# Which biaxial strain in the (10-10) plane gives Ti2Ta2NbC5 (R3m) the volume per atom we want?

At which biaxial strain in the (10-10) plane does the volume per atom of Ti2Ta2NbC5 (R3m) reach 10.77 Å³, within 0.01 Å³? I answer this with MACE-MPA-0 calculations in MACE. For this exercise, runs are possible at -0.5, 0, +0.5 and +1 % only.

My first run, at 0 %, gives 10.84 Å³. The current result is too high. I use the fact that stretching a crystal usually gives it more volume to choose the side, and run -0.5 %. The result is 10.76 Å³. This is within the tolerance of the target, so I stop here after two runs.